A target minimum direct gap and where to find it among crystals that contain potassium

The task is to find, among 14 crystals that contain potassium, one with a minimum direct gap of 1.13 eV (within 0.07 eV). Candidates are calculated one by one using LDA (VWN) in FLEUR MaX-R8.1. The structures come from an earlier relaxation with r2SCAN.

For guidance, here is the known mean atomic mass of each candidate.

| candidate | structure | mean atomic mass (u) |
|---|---|---|
| KPt2S3 | R-3m | 87.57 |
| K2NaRhF6 | Fm-3m | 31.81 |
| KTaO2 | P6_3/mmc | 63.01 |
| KScTi2O6 | Fm-3m | 27.58 |
| K4AgAuBi2 | C2/m | 109.90 |
| KTaO3 | cubic perovskite | 53.61 |
| KInS2 | I4/mcm | 54.51 |
| KSnI3 | cubic perovskite | 107.70 |
| K2O | antifluorite | 31.40 |
| KTi2BiO6 | Fm-3m | 43.98 |
| K2Te | antifluorite | 68.60 |
| K2Se | antifluorite | 52.39 |
| KLaTi2O6 | Fm-3m | 36.97 |
| KCdP | P4/nmm | 60.83 |

For crystals that contain potassium, the mean atomic mass and the minimum direct gap have mostly moved in opposite directions in earlier results. So we pick candidates with that in mind.

The first candidate is K4AgAuBi2. Its minimum direct gap comes out at 0.97 eV. That is below the target. A crystal with a lower mean atomic mass should help, so KSnI3 (107.70 u) is next, giving 0.31 eV. With KSnI3 the result moved further from the target, so the mean atomic mass is only a rough guide. We continue. Since the result is too low, we turn to K2Te, which has a lower mean atomic mass (68.60 u). It gives 1.99 eV. The linear estimate is a mean atomic mass of about 88.62 u. KPt2S3, whose mean atomic mass is 87.57 u, comes nearest and gives 1.13 eV. This is the crystal we were looking for, so the search stops here.